To find which of 13 crystals that contain tungsten reaches a density of 8.14 g/cm³ within 0.20 g/cm³, the candidates are calculated one by one with PBE in Quantum ESPRESSO 7.5. The mean atomic mass is already known for every candidate and is listed below.

```
candidate	mean atomic mass (u)
Ta2PtW (P4/mmm)	185.2
WC (P6_3mc)	97.9
AgRu2W (Heusler)	123.5
TiV2WGe8 (C222)	76.2
Ru3W (Cu3Au type)	121.8
TaNbWSi6 (I4mm)	69.6
Ta2WCN2 (Amm2)	97.6
Ti3WSi4 (Pm)	55.0
W2MoC3 (P-6m2)	83.3
W3Mo5N8 (P3m1)	71.5
HfWO4 (I-4m2)	71.1
VW2Si5Ge (I4mm)	70.2
WMo3 (R-3m)	117.9
```

For crystals that contain tungsten, earlier results indicate that a higher mean atomic mass usually comes with a higher density. The search uses this as a guide.

With HfWO4 as the first candidate, the result is 9.24 g/cm³. Too high a result points to a lower mean atomic mass, and Ti3WSi4, at 55.0 u, is calculated next, yielding 6.23 g/cm³. Linear estimation from the last two results gives a mean atomic mass of about 65.2 u. Of the remaining crystals, TaNbWSi6, at 69.6 u, lies nearest, and it yields 8.03 g/cm³. With this result inside the tolerance, the search among crystals ends after three runs.